We require a crystal, from 11 sheets that contain antimony, whose ionisation energy is 5.224 eV (tolerance 0.080 eV). Each candidate is calculated in turn with VASP 6.6.1 at the PBE+D3(BJ) level. Previous calculations provide the band gap for each candidate, as follows.

| candidate | form | band gap (eV) |
|---|---|---|
| SbI3 | 2 layers | 2.09 |
| Sb4Te5Se | 3 layers | 0.24 |
| BiSb3Te5Se | 2 layers | 0.36 |
| BiSb5Te9 | single layer | 0.77 |
| Sb2TeSe2 | 3 layers | 0.33 |
| BiSb3Te6 | 3 layers | 0.30 |
| Sb4Se3S3 | 3 layers | 0.23 |
| Sb2S2IBr | 2 layers | 1.66 |
| SbBr3 | 3 layers | 2.36 |
| BiSbTeSe2 | parallel, Se over Te | 0.56 |
| SbBrO | single layer | 1.77 |

Among sheets that contain antimony, a larger band gap has generally gone with a higher ionisation energy in earlier results, and the search is steered accordingly.

SbBrO was calculated first and gives 6.712 eV. The value exceeds the target. We therefore moved to Sb4Se3S3, whose band gap is smaller at 0.23 eV, and obtained 5.213 eV. The result lies within tolerance of the target of 5.224 eV, so the search closes with this crystal.